At which pressure does the lattice parameter c of TaWSe2S2 (P3m1) reach 12.003 Å, to within 0.040 Å? Calculations with PBE+D3(BJ) in VASP are used to find out. The choice of settings is limited to 0, 2, 4 and 6 GPa, and no further values can be calculated.

Starting at 0 GPa, we obtain 12.354 Å.

So far the result is too high. Given that pressure usually shortens the lattice parameters, the setting on the side indicated is 2 GPa, and it yields 12.101 Å.

The last step helped but did not reach the target. The next run, further along at 4 GPa, gives 11.924 Å.

The search ends without a setting that fits. Between 2 GPa and 4 GPa, which sit next to each other among the available settings, the results bracket 12.003 Å but both miss the tolerance. The nearer one is 4 GPa, giving 11.924 Å, and a straight-line estimate places the target at about 3.1 GPa.